For TiSnPb2O6 (Fm-3m), the density should reach 8.404 g/cm³, give or take 0.005 g/cm³. The setting varied is the strain along [001] under uniaxial stress, and each run uses CHGNet 0.3.0 in the chgnet package. Runs are available only at the following settings: 0, +1, +2 and +3 %.

A first run at 0 % yields 8.463 g/cm³. Going to +2 % is the natural next step, because the value is too high and stretching a crystal usually lowers its density. The run at +2 % gives 8.402 g/cm³.

That is within the tolerance of the target, so the search ends after two runs in total. To hit 8.404 g/cm³ exactly, interpolation between the runs gives a setting of about +1.93 %.